This brief looks for the pressure at which ScInO3 (R3c) has a lattice parameter c of 14.0805 Å, to within 0.0200 Å. The calculations use PBEsol and are run with VASP. For reference, the available settings are 0, 3, 6, 9 and 12 GPa, and no others.

The first run, at 0 GPa, gives 14.4369 Å. So far the result is too high, and pressure usually shortens the lattice parameters. The search therefore continues with 3 GPa, and the value becomes 14.3172 Å. A linear estimate based on the two most recent runs points to about 8.9 GPa. Running at the nearest setting, 9 GPa, gives 14.0868 Å. The value is now close enough to 14.0805 Å, and the search ends after three runs.

For reference, the runs above are collected below in the order they were made.

| pressure (GPa) | c (Å) |
|---|---|
| 0 | 14.4369 |
| 3 | 14.3172 |
| 9 | 14.0868 |